Calculations with HSE03 in VASP are used to locate the biaxial strain in the (001) plane at which the band gap of BaSnO2 (P4mm) reaches 1.485 eV to within 0.005 eV. All structures used here were relaxed beforehand with PBE. Runs are limited to -2.25, -1.5, -0.75 and 0 %, and no intermediate settings are available.

At -0.75 %, the starting point, the result is 1.461 eV.

The value falls short of the target. Since one run alone does not indicate the direction, we try -1.5 % next and obtain 1.482 eV.

The result is within the tolerance of the target value, so no further runs are needed.